**A target change in volume per atom among lead-doped crystals that contain arsenic**

The question is which of 10 lead-doped crystals that contain arsenic reaches a change in volume per atom of 0.83 %, to within 0.09 %. Each candidate is calculated separately with MACE-MPA-0+D3(BJ), using MACE.

Each candidate's distance to the site's neighbours is known from earlier calculations. The values are:

```
candidate	crystal structure	defect	mean distance to neighbours (Å)
SbAs3Te6	P2_1/m	Pb-doped, cell of 40 atoms	3.1468
AlInAsP	R3m	Pb-doped, cell of 28 atoms	2.7115
As2Te3	R-3m	Pb-doped, cell of 35 atoms	2.9499
Al4AsP3	Amm2	Pb-doped, cell of 32 atoms	2.6344
GaInAs2	R3m	Pb-doped, cell of 28 atoms	2.7134
Al4GaSb2As3	Imm2	Pb-doped, cell of 30 atoms	2.7752
Ga6AsN5	P31m	Pb-doped, cell of 36 atoms	2.2906
AlGa3As2P2	Cm	Pb-doped, cell of 32 atoms	2.6464
Al2In3As4N	R3m	Pb-doped, cell of 30 atoms	2.7146
Al2In3As5	R3m	Pb-doped, cell of 40 atoms	2.7174
```

Earlier results for lead-doped crystals that contain arsenic show that those with a larger distance to the site's neighbours mostly have a smaller change in volume per atom. This rule guides the choice of the next candidate. Candidate 1 is Pb-doped GaInAs2, with a calculated change in volume per atom of 0.97 %. Too high. Following the rule of thumb, we pick Pb-doped Al2In3As5, with a larger distance to the site's neighbours of 2.7174 Å. The result is 0.77 %. The result lies within the tolerance around the target, which makes this crystal the answer to the search.